# Setting the volume per atom of AlGaIn2O6 (P-6m2) by varying the biaxial strain in the (0001) plane

At what biaxial strain in the (0001) plane does the volume per atom of AlGaIn2O6 (P-6m2) reach 11.26 Å³, to within 0.02 Å³? We answer this with PBEsol calculations in VASP 6.6.1. Since calculations could be done at 0, +1.2, +2.4 and +3.6 % only, the question must be answered among these values.

We begin at +3.6 % and obtain 11.67 Å³. The value so far is too high. Since stretching a crystal usually gives it more volume, the next setting to try is +2.4 %, which gives 11.54 Å³. The linear estimate from the last two runs is about −0.2 %. The nearest setting we can use is 0 %, giving 11.26 Å³. The result is therefore acceptable and no further runs are needed.